In this exercise we ask at which biaxial strain in the (001) plane the volume per atom of MoP2 (C2/m) reaches 14.4 Å³, within 0.1 Å³. We answer it with PBE calculations in GPAW 26.7.0. Only the settings -1.5, 0, +1.5 and +3 % are open to us, so we work with these.

Our first try is at 0 %, and it comes out at 14.7 Å³. With the result too high, we use a piece of physics: stretching a crystal usually gives it more volume. That puts the next setting at -1.5 %, and the calculation gives 14.4 Å³. We are within the tolerance now, and the search stops.